### Matching the mean nearest-neighbour distance of Mg3CdS4 (P-43m) to a goal through the biaxial strain in the (111) plane

We want to find the biaxial strain in the (111) plane at which Mg3CdS4 (P-43m) has a mean nearest-neighbour distance of 2.463 Å, give or take 0.002 Å. To find it, we run SevenNet-l3i5 calculations in SevenNet. The available settings are limited to -4.5, -3, -1.5 and 0 %.

Our first try is at 0 %, which gives 2.480 Å. Our current value is too high, and stretching a crystal usually moves its atoms apart. The search therefore moves to -3 %, which gives 2.447 Å.

From a straight line through the previous two runs, the estimate is about -1.5 %. The next run is at -1.5 %, as near to it as we can get, giving 2.463 Å. The result is close enough to the target, so we are done after three runs.